# Finding the biaxial strain in the (100) plane that gives ReW (Cmmm) the wanted Fermi velocity

The aim of this search is the biaxial strain in the (100) plane that brings the Fermi velocity of ReW (Cmmm) to 7.04 ×10⁵ m/s within 0.03 ×10⁵ m/s. All runs use PBE in SIESTA. I have set up calculations at -2, -1, 0, +1 and +2 % only. Settings between these values are not possible.

I started at +2 %, which gives 6.48 ×10⁵ m/s. First run: extreme setting, value too low. Remaining settings lie on one side. Run at +1 % gives 6.64 ×10⁵ m/s. The last step went the right way but not far enough, so I moved on to 0 %, which gives 6.81 ×10⁵ m/s. The linear estimate from the last two runs is about -1.4 %. At -1 %, the nearest setting I can use, the result is 6.97 ×10⁵ m/s. The result is still short of the target, so I went further, to -2 %. The result there is 7.06 ×10⁵ m/s. With that, the target of 7.04 ×10⁵ m/s is met within the tolerance, after five runs in total. From interpolation between the runs, I put the exact point for 7.04 ×10⁵ m/s at about -1.78 %.

I have collected every run mentioned above in the following table, in the order in which I made them.

```
strain (%)  mean Fermi velocity (×10⁵ m/s)
2                                     6.48
1                                     6.64
0                                     6.81
-1                                    6.97
-2                                    7.06
```